## Finding the biaxial strain in its plane that gives PtSnS4 (single layer) a target mean nearest-neighbour distance

We look for the biaxial strain in its plane at which PtSnS4 (single layer) has a mean nearest-neighbour distance of 2.4328 Å, within 0.0010 Å, using PBE calculations in GPAW 26.7.0. Calculations are available only at the following settings: -1, 0, +1 and +2 %.

The search begins at 0 %, with a result of 2.4396 Å. So far the result is too high. It is known that stretching a crystal usually moves its atoms apart. The search therefore continues with −1 % and obtains 2.4329 Å. This lies within the tolerance of the target, so the search ends after two runs.